**Which pressure sets the lattice parameter a of Na2TaNbO6 (Pmm2) to a given value**

Question: at what pressure does the lattice parameter a of Na2TaNbO6 (Pmm2) reach 3.906 Å, within 0.003 Å? I answered this with SevenNet-0 calculations in SevenNet 0.13.0. Only 0, 3, 6, 9 and 12 GPa can be run, and nothing in between.

A first run at 0 GPa yields 3.973 Å. Current result: too high. Pressure usually shortens the lattice parameters, so the correction points one way, and 6 GPa is the next run. It gives 3.940 Å. A straight line through the last two runs hits the target at about 12.2 GPa. The nearest available setting is 12 GPa, which gives 3.906 Å. That is close enough to 3.906 Å to be within the tolerance, so no further runs are needed.